For SnS2 (CdI2 type), the goal is a volume per atom of 22.177 Å³, with a tolerance of 0.040 Å³. The setting to vary is the share of Sn replaced by Zr, and each run is a PBE+D3(BJ) calculation in GPAW. The available runs cover 0, 25, 50, 75 and 100 % and nothing in between.

The search opens at 0 %, where the result is 22.426 Å³. An extreme setting was tried first, and the result was too high. The settings on the far side of it do not exist, so the search turns to 25 %. This run gives 22.348 Å³.

The last two results, joined by a straight line, suggest about 80 %. At 75 %, the nearest setting on offer, the value is 21.977 Å³. Treating the change between the last two runs as linear, we expect the target near 48 %. The run at 50 %, the nearest available, gives 22.194 Å³. With the target reached within the tolerance, no further runs are needed. In total the search took four runs.